The target is a minimum optical phonon frequency of 137.0 cm⁻¹ for Ru (hcp), with a tolerance of 1.0 cm⁻¹. We vary the biaxial strain in the (0001) plane and calculate each setting with EAM in LAMMPS 22 Jul 2025. For this question the available settings are -3, -2, -1 and 0 %. Intermediate values cannot be run.

The first run, at -2 %, gives 143.2 cm⁻¹. The result lies above the target, but a single run says nothing about the direction. A second run at -1 % gives 150.0 cm⁻¹.

A linear estimate from the last two runs puts the target near -2.9 %. We run at -3 %, the closest setting available, and get 136.6 cm⁻¹. The result lies within the tolerance, which completes the search after three runs.